### Finding the pressure at which La2TiFeS6 (Fm-3m) reaches a chosen change in volume per atom

The aim is a change in volume per atom of −4.964 % for La2TiFeS6 (Fm-3m), within 0.200 %, by changing the pressure. Each setting was calculated with PBEsol, using VASP. Since the calculations can only be done at 1.5, 3, 4.5 and 6 GPa, the question really comes down to which of these settings gets closest.

I started at 4.5 GPa, which gives −3.812 %.

The value is too high, but a single run cannot show which way the setting should change. A second run at 6 GPa gives −4.929 %. That is close enough to −4.964 %, so no further runs were needed.